## Screening crystals of space group P4/mmm that contain gold by minimum optical phonon frequency

We search 11 crystals of space group P4/mmm that contain gold for a minimum optical phonon frequency of 112.8 cm⁻¹ within 3.0 cm⁻¹, calculating each candidate separately with PET-OMat-S in UPET. Earlier calculations supply these values of the bulk modulus for the candidates:

```
candidate  bulk modulus (GPa)
CsRbAu2                 11.19
In4AgAu                 46.02
NaAuCl2                 35.75
Co2AuSn                143.21
Zn2CoAu                132.23
AlNi6Au                183.21
In4NiAu                 59.86
MnZn2Au                 99.90
InAg2Au                 84.96
InCuAu2                103.84
AgAu2Sn                 88.77
```

For crystals of space group P4/mmm that contain gold, earlier results link a higher bulk modulus to a higher minimum optical phonon frequency in most cases, and the choice of the next candidate follows this trend.

First, we calculate In4NiAu and obtain 68.7 cm⁻¹. That is too low, so the next candidate has a higher bulk modulus: Co2AuSn, at 143.21 GPa. It gives 86.7 cm⁻¹. The result falls short of the target. We pick AlNi6Au, with a higher bulk modulus of 183.21 GPa, and obtain 111.0 cm⁻¹. This crystal reaches the target of 112.8 cm⁻¹ within the tolerance, and the search stops.